We search 13 films with (110) faces that contain titanium for a crystal whose density of states near the Fermi level is 1.38 states/eV per atom to within 0.03 states/eV per atom. Each candidate is calculated separately with r2SCAN, using the unnamed code.

The table below gives the mean nearest-neighbour distance for each candidate, taken from earlier calculations.

| candidate | crystal structure | film | mean nearest-neighbour distance (Å) |
|---|---|---|---|
| ZrTiN2(110) | P4/mmm | 8.8 Å | 2.11 |
| TiNiGe2(110) | Pmn2_1 | 9.8 Å | 2.42 |
| TiCo2Hg(110) | Heusler | 6.4 Å | 2.45 |
| TiCu(110) | P4/nmm | 8.8 Å | 2.53 |
| Ti2ZnSn(110) | Pmmm | 7.1 Å | 2.77 |
| Ti2TaBi(110) | P4/mmm | 7.4 Å | 2.79 |
| Ti2FeRu(110) | – | 8 Å, Ru at the surface | 2.53 |
| TiN(110) | rock salt | 9.0 Å | 2.04 |
| ZrTiSi4(110) | F222 | 8.6 Å | 2.52 |
| TiTa3(110) | Fm-3m | 4.7 Å | 2.65 |
| ZrTi2N2O(110) | I4mm | 6.6 Å | 2.08 |
| Ti2N(110) | rutile | 3.5 Å | 2.01 |
| Ti(110) | fcc | 12.9 Å | 2.81 |

Earlier results for films with (110) faces that contain titanium show that those with a larger mean nearest-neighbour distance mostly have a higher density of states near the Fermi level, and we use this to guide the choice.

1. The first candidate is ZrTi2N2O(110), and its density of states near the Fermi level comes out as 0.44 states/eV per atom.
2. The result lies below the target, so we pick Ti(110), whose mean nearest-neighbour distance of 2.81 Å is larger. Its result is 1.39 states/eV per atom.

That is within the tolerance, so the search ends with this crystal.